The search varies the pressure until the volume per atom of Cs2TeI6 (Fm-3m) matches 45.01 Å³ within 0.30 Å³, using r2SCAN in GPAW. Only the settings 0, 0.5, 1, 1.5 and 2 GPa are available for this search.

The first run, at 0 GPa, gives 46.79 Å³. So far the result is too high, and pressure lowers the volume per atom. The next run therefore uses 1 GPa and yields 43.47 Å³.

By a linear estimate from the last two runs, the target lies at about 0.54 GPa. At the nearest setting, 0.5 GPa, the result is 44.89 Å³. The value falls within the tolerance of the target, which ends the search.